Candidates from a set of 11 crystals of space group Fmm2 that contain boron are calculated in turn, with PET-OMat-S in UPET 0.3.1, until one has a transverse speed of sound within 0.030 km/s of 4.103 km/s.

For all candidates, the mean atomic mass is known in advance. The values are as follows.

| candidate | mean atomic mass (u) |
|---|---|
| Al2B2P3N | 22.81 |
| In2B2SbP3 | 58.24 |
| Fe3CoB2 | 41.35 |
| Fe2CoNiB2 | 41.82 |
| CoNi3B2 | 42.77 |
| FeCo2NiB2 | 42.34 |
| MnFe3B2 | 40.68 |
| FeCo3B2 | 42.38 |
| MnFe2NiB2 | 41.16 |
| FeNi3B2 | 42.26 |
| Al3BAs2P2 | 37.94 |

The choice is guided by earlier results for crystals of space group Fmm2 that contain boron. In these, a higher mean atomic mass mostly accompanies a lower transverse speed of sound.

FeNi3B2 is calculated first and gives a transverse speed of sound of 3.497 km/s.

Since the value is too low, the search moves to a lower mean atomic mass. MnFe3B2, with 40.68 u, gives 4.098 km/s.

This crystal fulfils the condition. The search ends after two runs.